## Target shortest interatomic distance for CuAu (P4/mmm): search over isotropic strain

This search targets a shortest interatomic distance of 2.759 Å, within 0.006 Å, for CuAu (P4/mmm), varying the isotropic strain. All runs use PBEsol in the unnamed code. Calculations are available only at the following settings: -2, -1.5, -1, -0.5, 0, +0.5, +1, +1.5, +2, +2.5 and +3 %.

Starting at +1.5 %, the calculation returns 2.720 Å. It is known that stretching the lattice lengthens the bonds. As the value was too low, the search moved to +3 %, and the result was 2.761 Å. This meets the target within the tolerance. In total, two runs were needed.